Target: a minimum direct gap of 3.14 eV for Y2Hf2O7 (Fd-3m), within 0.01 eV. The setting varied is pressure, and each run is carried out with PBE in SIESTA. Structural relaxation was carried out separately, using PBEsol, before the properties were calculated. Only the settings 0, 4, 8 and 16 GPa are available for runs in this workflow.

At 0 GPa, the initial run yields 3.26 eV. The first run used a setting at the end of the available range, and its result was too high. Only settings on one side therefore remain, and the next to try is 8 GPa, which gives 3.14 eV. This lies within the tolerance, so the search ends.